Calculations with MACE-MPA-0 in MACE were made, one candidate at a time, to find which of 14 cadmium-doped crystals reached a substitution energy of 1.21 eV, within 0.05 eV.

The table below lists the distance to the site's neighbours of the candidates, as obtained in earlier calculations.

| candidate | crystal structure | defect | mean distance to neighbours (Å) |
|---|---|---|---|
| BaIn9Ir2 | P6/mmm | Cd-doped, cell of 24 atoms | 3.194 |
| Al2GaInSb4 | Cm | Cd-doped, cell of 32 atoms | 2.829 |
| GaInCu2Se4 | I-4 | Cd-doped, cell of 32 atoms | 2.677 |
| BaCaSb4 | Pm | Cd-doped, cell of 24 atoms | 2.996 |
| InAgAu3 | P3m1 | Cd-doped, cell of 30 atoms | 3.104 |
| LuCu2O4 | I4_1/a | Cd-doped, cell of 28 atoms | 2.214 |
| Y3ScO6 | R3 | Cd-doped, cell of 30 atoms | 2.415 |
| AlCoCu | half-Heusler | Cd-doped, cell of 24 atoms | 2.501 |
| Al3Ga2SbAs4 | R3m | Cd-doped, cell of 30 atoms | 2.647 |
| ZnCu2GeTe4 | I-42m | Cd-doped, cell of 32 atoms | 2.832 |
| KZnF3 | cubic perovskite | Cd-doped, cell of 40 atoms | 2.225 |
| BaGaCuP2 | I-4m2 | Cd-doped, cell of 25 atoms | 2.627 |
| In2Ni3S2 | R-3m | Cd-doped, cell of 28 atoms | 2.824 |
| ZrAg5 | P4/mmm | Cd-doped, cell of 24 atoms | 3.026 |

Earlier results for cadmium-doped crystals showed that those with a larger distance to the site's neighbours mostly had a lower substitution energy, and this guided the choice of candidates.

1. Starting with Cd-doped Al3Ga2SbAs4, the substitution energy was found to be 0.59 eV.
2. The value fell short of the target, and Cd-doped AlCoCu, whose distance to the site's neighbours of 2.501 Å was smaller, was calculated next. It gave 1.21 eV.

This crystal therefore matched the target of 1.21 eV, and the search was complete after two runs.